The task is to find, among 12 crystals of space group P6_3/mmc, one with a maximum instantaneous d-shell moment of 1.87 μB, give or take 0.09 μB. Each candidate is calculated in turn with PBEsol+DMFT in w2dynamics. The atomic positions and cells come from an earlier relaxation with PBEsol. The DMFT results are for the paramagnetic state at 600 K. The following table shows the maximum lasting d-shell moment of each candidate. These values come from earlier calculations.

| candidate | max. lasting moment of a d shell (μB) |
|---|---|
| BaNiSe3 | 0.138 |
| MnAl2Si | 0.246 |
| MnNiGe | 2.783 |
| Mn3Al | 1.418 |
| CoPd3 | 1.874 |
| MnNiSn | 3.233 |
| Co3Mo | 0.240 |
| MnNiSi | 2.284 |
| MnCoGe | 2.748 |
| TiAg3 | 0.878 |
| Mn3Pt | 0.254 |
| InNi3 | 0.177 |

In earlier results for crystals of space group P6_3/mmc, those with a larger maximum lasting d-shell moment mostly had a larger maximum instantaneous d-shell moment. This rule shapes which candidate comes next.

1. The search opens with Mn3Al. Its maximum instantaneous d-shell moment is 2.38 μB.
2. That is too high, so the next candidate should have a smaller maximum lasting d-shell moment. The choice is TiAg3, whose maximum lasting d-shell moment is 0.878 μB. It gives 1.86 μB.

That makes this crystal the answer. It took two runs to find it.